Searching crystals of space group Cmmm for a target volume per atom

Here we go through 10 crystals of space group Cmmm, calculating the volume per atom of one at a time with PBE in SIESTA, until one reaches 13.528 Å³ within 0.300 Å³.

We already know the mean atomic mass of all candidates. It is listed here.

```
candidate     mean atomic mass (u)
Cr2MoO9                         29
AgIr3                          171
Ti2AlCu                         47
Al8CoNi5Cu2                     43
Al4As3N                         43
Ni3Pt                           93
MgMn2B2                         31
SrLi2TaNbSe7                    77
Co3RuSi8                        42
SiGeO4                          27
```

In earlier results for crystals of space group Cmmm, a higher mean atomic mass usually came with a larger volume per atom. The search makes use of this.

We start with SiGeO4, which gives 9.016 Å³.

Too low, so we pick a higher mean atomic mass. For SrLi2TaNbSe7, with 77 u, we get 23.691 Å³.

A straight line through the last two points reaches the target at a mean atomic mass near 42 u. The best match left is Co3RuSi8, with a mean atomic mass of 42 u, which gives 13.561 Å³.

This crystal is the one we were looking for.